Our goal is to find, among 9 crystals of space group P4/mmm that contain oxygen, a crystal with an elastic constant C44 of 83 GPa, to within 3 GPa. The elastic constant C44 is calculated with PBEsol in VASP 6.6.1, one candidate at a time. The table below lists the mean nearest-neighbour distance for each candidate, taken from earlier calculations.

| candidate | mean nearest-neighbour distance (Å) |
|---|---|
| SrZrTeO2 | 2.4528 |
| Ba2ZrNbO6 | 2.2230 |
| SrPdO2 | 2.1715 |
| BaSrZr2O6 | 2.2439 |
| HfTiPb2O6 | 2.1369 |
| BaSbPO2 | 2.3824 |
| BaSrHf2O6 | 2.2241 |
| Rb2TaNbO6 | 2.1786 |
| BaSrTi2O6 | 2.1312 |

For crystals of space group P4/mmm that contain oxygen, earlier results suggest that a larger mean nearest-neighbour distance mostly goes with a lower elastic constant C44. That tells us which candidate to try.

1. Starting with SrPdO2, the elastic constant C44 is 43 GPa.
2. As the result falls short of the target, BaSrTi2O6, with a smaller mean nearest-neighbour distance of 2.1312 Å, is calculated next and gives 118 GPa.
3. A straight line through the last two results puts the target at a mean nearest-neighbour distance of about 2.1500 Å. Of the crystals left, HfTiPb2O6 comes closest with 2.1369 Å, and it gives 84 GPa.

That matches the target of 83 GPa, and we can stop after three runs.